BaSnO3 (cubic perovskite): setting the volume per atom by means of biaxial strain in the (001) plane

The biaxial strain in the (001) plane is varied until the volume per atom of BaSnO3 (cubic perovskite) equals 14.79 Å³ to within 0.01 Å³. Each run is a calculation with SevenNet-0 in SevenNet. Calculations are available only at the following settings: -0.5, 0, +0.5 and +1 %.

At 0 %, the starting point, the calculation returns 14.69 Å³.

With the value too low, the relation that stretching a crystal usually gives it more volume determines the side on which to continue. The run at +0.5 % returns 14.78 Å³. The deviation from 14.79 Å³ is within the tolerance. The search is therefore complete after two runs.